Finding the biaxial strain in the (0001) plane that gives Ti4ZnSnN2 (P-6m2) a chosen volume per atom

Our task is to find the biaxial strain in the (0001) plane at which Ti4ZnSnN2 (P-6m2) has a volume per atom of 13.81 Å³, within 0.02 Å³. Calculations with optB86b-vdW, run in VASP, will answer it. We can carry out runs at -1, -0.5, 0, +0.5 and +1 % and at no other settings.

We begin at 0 % and obtain 13.64 Å³. So far the value is too low. Physics gives a clear hint here: stretching a crystal usually gives it more volume. Following that hint, we move to +0.5 % and obtain 13.72 Å³. A linear estimate from the last two runs puts the target near +1.06 %. The nearest setting we can use is +1 %, and it gives 13.81 Å³. This is within the tolerance, and the search ends here after three runs.